## Determination of the biaxial strain in the (0001) plane yielding a specified volume per atom for ScInN2 (P3m1)

A volume per atom of 14.166 Å³, within 0.020 Å³, was sought for ScInN2 (P3m1) by varying the biaxial strain in the (0001) plane. All runs were performed with LDA in SIESTA 5.4.2. Calculations can be performed only at the following settings: -3, -2, -1 and 0 %.

The first run, at −1 %, gave 14.406 Å³. Because stretching a crystal usually gives it more volume, a value that is too high indicates on which side the next setting should lie. Accordingly, −3 % was tried, with a result of 14.154 Å³. The value agrees with the target of 14.166 Å³ within the tolerance, and the search was therefore stopped after two runs. Interpolation between the runs places exactly 14.166 Å³ at about −2.90 %.